### Reaching a set density in Ga2O3 (R-3c) by varying the biaxial strain in the (0001) plane

The question is which biaxial strain in the (0001) plane gives Ga2O3 (R-3c) a density of 6.49 g/cm³, to within 0.01 g/cm³. I answered it with PET-OMAD-S calculations in UPET. Runs are only available at -1, -0.5, 0, +0.5 and +1 %.

Starting at 0 %: 6.40 g/cm³.

Stretching a crystal usually lowers its density. With the current value too low, that points to -1 %, and the run there gives 6.48 g/cm³.

That meets the target of 6.49 g/cm³ within the tolerance, so no further runs are needed.